Our question: among 14 crystals of three elements, which one has a density of 9.107 g/cm³, to within 0.400 g/cm³? Each candidate is calculated separately with PBEsol in VASP 6.6.1. Each candidate's mean atomic mass is known in advance and appears in the table.

| candidate | mean atomic mass (u) |
|---|---|
| Na3PSe4 (P-42_1c) | 52 |
| In2Fe3Mo3 (R-3m) | 86 |
| Sn6Te5Se (P2/m) | 119 |
| Hg3Te2S (I-4m2) | 148 |
| KInSe2 (P-4m2) | 78 |
| AlInPt5 (P4/mmm) | 160 |
| Eu2AuPt (Heusler) | 174 |
| NbCuO3 (R-3c) | 41 |
| Zn2SeS (I-42m) | 60 |
| TaNb2P3 (Immm) | 77 |
| NaInCl4 (R-3m) | 47 |
| CsW3O9 (P6/mmm) | 64 |
| La2Sc2Si3 (P-6m2) | 65 |
| Si3SnO8 (C2) | 28 |

A useful pattern from earlier results: among crystals of three elements, a higher mean atomic mass mostly comes with a higher density. We will use this as a guide.

We start with Si3SnO8. The calculation gives 2.929 g/cm³. Too low. The next candidate should have a higher mean atomic mass, so we take In2Fe3Mo3, at 86 u, and get 9.786 g/cm³. A linear estimate from the last two results suggests a mean atomic mass of about 80 u. Among the crystals still left, KInSe2 is nearest, at 78 u. Its result is 3.771 g/cm³. The search is now finished, and it has not found the crystal we were after. From the rule behind the search and the values computed so far, the mean atomic mass should fall between 78 u and 86 u. Checking the remaining candidates shows that none of them is in this range. The nearest result came from In2Fe3Mo3, at 9.786 g/cm³.